Calculations with PBE in GPAW 26.7.0 are made for one candidate at a time, to find which of 12 crystals that contain mercury has a mean nearest-neighbour distance of 2.40 Å within 0.04 Å.

For every candidate, the mean atomic mass is already available, as listed below.

```
candidate     structure  mean atomic mass (u)
HgCdTe2             R3m                   142
Zn3HgS4            P3m1                    66
HgPt             P4/mmm                   198
HgPb2Se3          P-3m1                   142
Li3HgB4C4          P2/m                    26
Hg3W             I4/mmm                   196
HgSiO3             C2/m                    55
Cd3HgSe4             Pm                   107
NiHg             P4/mmm                   130
LiMgHg     half-Heusler                    77
ZnHgS2              R3m                    83
Cd3HgSe3S            Pm                   101
```

Earlier results for crystals that contain mercury show that a higher mean atomic mass mostly goes with a larger mean nearest-neighbour distance. This is used to guide the choice.

1. A mean nearest-neighbour distance of 2.63 Å is obtained for the first candidate, Cd3HgSe3S.
2. The result exceeds the target, and a candidate with a lower mean atomic mass is therefore chosen, namely Zn3HgS4 (66 u). It yields 2.38 Å.

This crystal matches the target of 2.40 Å, and the search is stopped.